The mean nearest-neighbour distance of Cs2O (R-3m) as a function of pressure

The aim is to find, by calculation with PET-OMat-S in UPET, the pressure for which the mean nearest-neighbour distance of Cs2O (R-3m) equals 2.83 Å within 0.01 Å. Calculations are available at 0, 2, 4 and 6 GPa and at no other settings.

A first calculation is made at 6 GPa and returns 2.75 Å.

With the current result too low, the next step follows from the fact that pressure usually brings the atoms closer together. That step is 2 GPa, and its value is 2.82 Å. The target of 2.83 Å is thereby met within the tolerance, after two runs in all.